Tuning the mean nearest-neighbour distance of K4NaCl5 (I4/m) by pressure

The question is at which pressure the mean nearest-neighbour distance of K4NaCl5 (I4/m) reaches 2.924 Å, within 0.010 Å. I answer it with PBE calculations in VASP 6.6.1. My calculations are restricted to the settings 0, 2, 4 and 8 GPa, so I cannot evaluate any value in between.

My first calculation is at 0 GPa, with a result of 3.018 Å. The result so far is too high. Since pressure usually brings the atoms closer together, I move to 4 GPa, which gives 2.863 Å. From a straight line through the last two results, I expect the target near 2.4 GPa. At 2 GPa, the nearest setting I can use, the result is 2.927 Å. With this the target is met, and I close the search after three runs.